The band gap of crystals of space group R3c: locating a target value

Exercise: which of 12 crystals of space group R3c has a band gap of 5.8 eV, within 0.2 eV? The band gap is calculated with HSE06 in VASP, one candidate at a time. The structures used here come from an earlier relaxation with PBEsol. Each candidate comes with a known mean atomic mass, shown in the table.

| candidate | mean atomic mass (u) |
|---|---|
| NaTaS3 | 60.02 |
| YInO3 | 50.34 |
| NaTaSe3 | 88.17 |
| NaTaO3 | 50.39 |
| AlGaO3 | 28.94 |
| SrTiO3 | 36.70 |
| FeSbO3 | 45.12 |
| GaInS3 | 56.14 |
| ScBiO3 | 60.39 |
| LuGaO3 | 58.54 |
| ZnSiO3 | 28.29 |
| ScInO3 | 41.55 |

What do earlier results tell us? For crystals of space group R3c, the band gap is mostly smaller when the mean atomic mass is higher. We pick candidates with this in mind. For YInO3, the first candidate, we get 4.2 eV. This is too low. So we pick a crystal with a lower mean atomic mass: SrTiO3, with 36.70 u. It gives 3.6 eV. The value for SrTiO3 went away from the target. The mean atomic mass is clearly not the only factor. The search continues. We are too low. A crystal with a lower mean atomic mass should help. ZnSiO3 has 28.29 u and gives 5.7 eV. This crystal meets the target of 5.8 eV. We stop after three runs.